So, for AlP (zinc blende), we're looking for the shear strain between [001] and [110] where the mean nearest-neighbour distance comes out at 2.366 Å, within 0.001 Å. Each run is an r2SCAN calculation in GPAW 26.7.0. Our options for the calculation are 0, +0.75, +1.5 and +2.25 %. Any answer has to be one of these.

First we try 0 %, which gives 2.374 Å. Look at where we started: an end of the range, and the value was already too high. Only one direction is left, so we go to +0.75 %, which gives 2.370 Å.

Put a straight line through the last two results and it crosses the target around +1.50 %. The closest setting on offer is +1.5 %, which gives 2.367 Å. That is within the tolerance, so we stop.